Finding a prescribed effective hole mass within crystals of four elements

The task is to find, among 12 crystals of four elements, a crystal whose effective hole mass is 0.445 mₑ, with a tolerance of 0.070 mₑ. Each candidate is calculated in turn using AM05 in VASP. For each candidate, the band gap is already known from previous calculations. These values are collected below.

```
candidate,band gap (eV)
Mg2Ag2CS (P4mm),0.4
Si6GeSnO16 (Fmmm),3.5
NaNb2HO6 (R3),2.8
Sr2H2BrCl (P4mm),3.8
YSc2In2N5 (R-3m),0.6
MgAlGaSe4 (I-4),2.3
LaAlGa2O6 (R3),3.1
Zn3CdTe2S2 (Cmm2),0.8
LaLuAl2O6 (I-42m),3.9
Mg6TeSeS4 (P3m1),1.3
SrTiBi2O6 (R32),0.8
Na3Tl2Ag3Se4 (Cm),1.1
```

Within crystals of four elements, earlier calculations suggest that a larger band gap usually comes with a larger effective hole mass. That tendency guides which candidate is tried next.

We start with NaNb2HO6. Its effective hole mass is 2.080 mₑ.

Since the value exceeds the target, the next candidate should have a smaller band gap. This is Mg2Ag2CS, at 0.4 eV, which yields 0.317 mₑ.

From the last two results, a straight line suggests a band gap of about 0.6 eV. The remaining candidate closest to this is YSc2In2N5 (0.6 eV), giving 0.415 mₑ.

That matches the target, 0.445 mₑ, and the search ends here.